Dependence of the mean nearest-neighbour distance of In4Te2SeS (Fmm2) on the biaxial strain in the (010) plane

This section determines the biaxial strain in the (010) plane that brings the mean nearest-neighbour distance of In4Te2SeS (Fmm2) to 2.798 Å, to within 0.001 Å, using LDA as implemented in CP2K. Calculations are available only at the settings -1, 0, +1 and +2 %.

At +2 %, the first calculation yields 2.819 Å. At this stage the value was too high. It is known that stretching a crystal usually moves its atoms apart. The search therefore turned to 0 %, and the result was 2.809 Å. The value moved toward the target without reaching it. Continuing in the same direction, a run at −1 % gives 2.799 Å. That result is within the tolerance, and the search is complete after three runs.